Calculations with PBEsol in VASP are used to find the biaxial strain in the (110) plane at which Cs2NaAuCl6 (I4/mmm) attains an effective electron mass of 1.84 mₑ, to within 0.02 mₑ. Before these calculations, the structures had been relaxed using PBE. Calculations are available only at the settings -1.2, 0, +1.2 and +2.4 %.

The first run, at 0 %, gives 1.73 mₑ. The value is below the target, but one result cannot show how the setting should change. A second run at -1.2 % gives 1.59 mₑ. A linear estimate from the last two results places the target near +0.9 %. The closest setting available, +1.2 %, yields 1.85 mₑ. This value lies within the tolerance of the target, so the search stops here.